# Biaxial strain in the (0001) plane as a handle on the minimum direct gap of GePbB2O6 (R-3)

I looked for the biaxial strain in the (0001) plane that brings the minimum direct gap of GePbB2O6 (R-3) to 4.32 eV, within 0.01 eV, using PBE in GPAW 26.7.0. Only -1.5, -1, -0.5 and 0 % are available as settings for the runs, so intermediate values can't be checked directly.

Starting at 0 %, the result is 4.09 eV. That first value was too low, and because it came from the setting at the edge of the range, there's just one direction left to try. -0.5 % came next and gave 4.17 eV. From the last two runs, a linear estimate gives about -1.44 %. The next run is at -1.5 %, the closest setting available, and it gives 4.32 eV. That's within the tolerance, so the search is done.

The table below gathers every run from the steps above, in chronological order.

```
strain (%)	minimum direct gap (eV)
0	4.09
-0.5	4.17
-1.5	4.32
```